The target is a band gap of 8.091 eV for SiO2 (rutile). A deviation of up to 0.020 eV is acceptable. We change the biaxial strain in the (001) plane and calculate with G0W0@PBE in VASP 6.6.1. All structures had been relaxed in advance. That relaxation used PBEsol, a different method. Only the following settings can be chosen for a run: 0, +0.8, +1.6 and +2.4 %.

Our starting point is 0 %. There the calculation gives 8.240 eV. The first run sat at one end of the range of settings, and its result came out too high. That leaves settings on one side only. The next run, at +0.8 %, gives 8.091 eV. This result is within the tolerance. No more runs are needed.